**Matching a required density of states near the Fermi level among films that contain titanium**

Among 11 films that contain titanium, one with a density of states near the Fermi level of 0.763 states/eV per atom, within 0.020 states/eV per atom, is sought. Calculations use PBEsol in Quantum ESPRESSO, one candidate per run.

The candidates and their mean nearest-neighbour distances, from earlier calculations:

| candidate | crystal structure | film | mean nearest-neighbour distance (Å) |
|---|---|---|---|
| TiPdGe(10-10) | P-62m | 18.9 Å | 2.5377 |
| TiMo3CN(010) | Imm2 | 6.4 Å | 2.0352 |
| HfTiC(010) | Cmmm | 11.5 Å | 2.1522 |
| TiNbMo2(010) | – | 9 Å, Nb at the surface | 2.6453 |
| TiAl2Cu(100) | Pmn2_1 | 6.2 Å | 2.5600 |
| TiIrO4(100) | Cmmm | 6.4 Å | 1.8945 |
| TiNbSi3Ge(100) | C2 | 6.3 Å | 2.5597 |
| ZrHf2Ti2N5(110) | I4/mmm | 4.4 Å | 2.1267 |
| TiAg(110) | P4/nmm | 4.1 Å | 2.7243 |
| TiSiGe(010) | C2/c | 4.2 Å | 2.5269 |
| TiPtSi2(010) | – | 11 Å, Si at the surface | 2.4960 |

Earlier results for films that contain titanium mostly pair a larger mean nearest-neighbour distance with a higher density of states near the Fermi level. The next candidate is chosen on that basis.

The search starts with TiIrO4(100): density of states near the Fermi level is 0.500 states/eV per atom. The result is below target. Next is HfTiC(010), with a larger mean nearest-neighbour distance of 2.1522 Å, giving 0.682 states/eV per atom. The value is too low. TiPtSi2(010), whose mean nearest-neighbour distance is larger at 2.4960 Å, gives 0.756 states/eV per atom. That meets the target within the tolerance. This crystal is the one sought, and the search ends here.